### How we set the Poisson's ratio of CdS (wurtzite) by changing the share of S replaced by Te

We wanted to find the share of S replaced by Te at which CdS (wurtzite) had a Poisson's ratio of 0.3670, give or take 0.0010. For that we ran PET-OMAD-S in UPET. Only the settings 0, 25, 50, 75 and 100 % are admissible for the calculations.

To begin with we ran at 75 %, and the result was 0.3590. The value so far was too low. One point could not tell us the direction, so a second run at 50 % was needed, and it gave 0.3626. We drew a straight line through the last two points, which hit the target near 19 %. We ran at 25 %, the closest setting we had, and got 0.3667. So we had hit the target within the tolerance and stopped.